**Which biaxial strain in the (111) plane brings the mean nearest-neighbour distance of AsTe (rock salt) to a set value**

The question is which biaxial strain in the (111) plane gives AsTe (rock salt) a mean nearest-neighbour distance of 2.928 Å, to within 0.001 Å, and it is answered by PBEsol calculations in Quantum ESPRESSO 7.5. Here the available settings are -1, -0.5, 0, +0.5 and +1 %, and results exist for no others.

The first run, at 0 %, gives 2.923 Å. The result up to now is too low. It is known that stretching a crystal usually moves its atoms apart, so the setting should be changed in that sense, and we therefore try +0.5 %, obtaining 2.925 Å.

A straight line through the last two runs reaches the target at about +1.25 %. The nearest available setting is +1 %, which gives 2.928 Å. That is close enough to the target, and the search is complete after three runs.